We look for a crystal with a minimum optical phonon frequency of 159.18 cm⁻¹, within 3.00 cm⁻¹. There are 12 crystals that contain arsenic to choose from. Each candidate is calculated on its own, with LDA in CP2K.

Here is the mean nearest-neighbour distance for each candidate, taken from earlier calculations.

\begin{tabular}{lrr}
\hline
candidate & structure & mean nearest-neighbour distance (Å) \\
\hline
Al4SbAs3 & Cm & 2.4586 \\
Al3AsP2 & Imm2 & 2.3633 \\
V3As & Pm-3n & 2.3849 \\
SbAsSe3 & R3m & 2.7212 \\
In2BiAs & I-42d & 2.6917 \\
In4AsP3 & Pmm2 & 2.5394 \\
Al4SbAs3 & P3m1 & 2.4654 \\
AlIn2Sb2As & P3m1 & 2.6152 \\
AlInSbAs & R3m & 2.5324 \\
AlGa4As5 & I-4 & 2.4347 \\
Al2GaBiAs2 & P3m1 & 2.4805 \\
Al3Ga3SbAs5 & P3m1 & 2.4484 \\
\hline
\end{tabular}

Which candidate comes next? For crystals that contain arsenic, earlier results help. A larger mean nearest-neighbour distance there mostly means a lower minimum optical phonon frequency. First we calculate Al4SbAs3 (P3m1). Its minimum optical phonon frequency is 47.69 cm⁻¹. The result is too low, so we go to a smaller mean nearest-neighbour distance. The next candidate is V3As (mean nearest-neighbour distance 2.3849 Å). We get 158.02 cm⁻¹. The search ends here, after two runs. This is the crystal we looked for.